**Finding the strain along [001] under uniaxial stress that gives RbTiCuN2 (P-4m2) a chosen mean nearest-neighbour distance**

Using GPAW 26.7.0 with PBEsol, we search for the strain along [001] under uniaxial stress at which RbTiCuN2 (P-4m2) reaches a mean nearest-neighbour distance of 2.188 Å, within 0.001 Å. Calculations are available only at the following settings: -0.75, 0, +0.75 and +1.5 %.

The first run, at 0 %, gives 2.192 Å. The value so far is too high. Since stretching a crystal usually moves its atoms apart, the next setting should lie on the side this indicates, so we try -0.75 %. It gives 2.188 Å. The result lies within the tolerance, so no further runs are needed.